Candidates among crystals that contain arsenic for a specified shear modulus

I search 13 crystals that contain arsenic for a shear modulus of 10.96 GPa ± 2.00 GPa, calculating one candidate after another with SevenNet-l3i5 in SevenNet 0.13.0. I start from the mean nearest-neighbour distances of the candidates, which earlier calculations provide:

\begin{tabular}{lr}
\hline
candidate & mean nearest-neighbour distance (Å) \\
\hline
MnCrAs2 (P-3m1) & 2.524 \\
Pb2Sb3AsO12 (P312) & 2.033 \\
Al3AsPN (P3m1) & 2.161 \\
SiAs2O5 (Cmc2\_1) & 1.737 \\
BiAsO4 (Cmmm) & 1.951 \\
Al2Ga2InAs5 (Imm2) & 2.504 \\
Al3SbAs2 (P3m1) & 2.534 \\
Mg2HfSiAs4 (I-4) & 2.483 \\
Ga2In4As5P (Cm) & 2.562 \\
MgCdPb2As4 (I-4) & 2.693 \\
TaWMo2As2P2 (Pmm2) & 2.487 \\
PbSbAsO6 (P312) & 1.978 \\
AlInAs2 (P-4m2) & 2.547 \\
\hline
\end{tabular}

I rely on a trend from earlier results for crystals that contain arsenic: those whose mean nearest-neighbour distance is larger mostly have a shear modulus that is lower. First, TaWMo2As2P2: 70.31 GPa. Too high. I pick MgCdPb2As4, with a larger mean nearest-neighbour distance of 2.693 Å, and get 12.75 GPa. The result is close enough to 10.96 GPa. I take this crystal as the answer.